At which pressure does the volume per atom of Cu2AgSb (F-43m) reach 16.67 Å³, within 0.04 Å³? To answer this I ran calculations with r2SCAN in GPAW 26.7.0. As it stands, we can compute results at 0, 2, 4 and 6 GPa and at no other settings.

At 6 GPa, the first calculation gave 15.80 Å³. With the result too low, I relied on the fact that pressure lowers the volume per atom. That points towards 2 GPa, which gave 16.34 Å³. On a straight line through the two latest runs, the target falls at about -0.4 GPa. The run at 0 GPa, the closest available, gave 16.66 Å³. As this is within the tolerance, no further runs were needed. The search took three runs in total.